The question is which of 12 crystals that contain lead has a band gap of 1.34 eV, within 0.10 eV. I calculated the band gap for one candidate at a time, with B3LYP in PySCF. The crystal structures had been relaxed beforehand with PBEsol, a different method from the one used here.

The mean atomic mass is already known for each candidate. Here it is:

```
candidate	structure	mean atomic mass (u)
Ba3PbS4	Pm-3m	93.4
SnPbO3	P4mm	74.8
Pb4Te2SeS	R3m	149.4
PbSb2Te4	I-4m2	137.3
CdPbTe2	R3m	143.7
SnPbO3	Amm2	74.8
PbTiO3	P4mm	60.6
PbS	rock salt	119.6
PbTiO3	Amm2	60.6
SnPb3Se4	Pm-3m	132.0
Pb2TeSe	R-3m	155.2
Sn3PbSe4	Pm-3m	109.9
```

Among crystals that contain lead, a higher mean atomic mass mostly goes with a smaller band gap. That is what earlier results show. It guided my choice here.

PbSb2Te4 came first. Its band gap is 0.00 eV.

The value is too low. Next came Ba3PbS4, with a lower mean atomic mass of 93.4 u. That gives 2.84 eV.

From the last two runs, a linear estimate gives a mean atomic mass of roughly 116.6 u. PbS has 119.6 u, the nearest of those left. The result is 1.45 eV.

Joining the last two results with a straight line, the target falls at a mean atomic mass of about 121.7 u. Of the remaining crystals, SnPb3Se4 is closest, at 132.0 u. It gives 0.00 eV.

I stopped the search after four runs without a match. We were aiming for 1.34 eV. The results and the search rule put the wanted mean atomic mass between 119.6 u and 132.0 u. No candidate left untried has a mean atomic mass in that window. The closest was PbS, with 1.45 eV.